The aim is to find which of 13 crystals that contain cobalt has a density of 12.283 g/cm³, within 0.200 g/cm³. The density is calculated with PBEsol in VASP 6.6.1, one candidate at a time.

The table lists the known mean atomic mass of every candidate.

```
candidate,mean atomic mass (u)
Co3Pb2 (R-3m),118
Al3CoNiIr (P3m1),65
Al4Co2RhRu (Pmm2),54
AlCo2SiGe (P3m1),49
ZnFeCo2 (Heusler),60
Ti4FeCoO8 (F-43m),31
CoPdTe2Se2 (P2/m),96
CsCoCuS2 (I-4m2),64
CoSiGe (P-62m),53
CoNiCu (I4mm),60
HfCo2NiSi4 (Pm),58
Fe3CoNiPt (Pm),80
Co2NiSi6 (P-3m1),38
```

For crystals that contain cobalt, earlier results show mean atomic masses and densities rising together in most cases, and the choice of candidates follows this.

We start with Al4Co2RhRu, which gives 7.277 g/cm³.

The value is below the target. A candidate with a higher mean atomic mass, CoPdTe2Se2 at 96 u, gives 7.776 g/cm³.

Since the value falls short of the target, Co3Pb2 follows, with a higher mean atomic mass (118 u) and a result of 12.175 g/cm³.

The result is within tolerance, and the search ends with this crystal after three runs.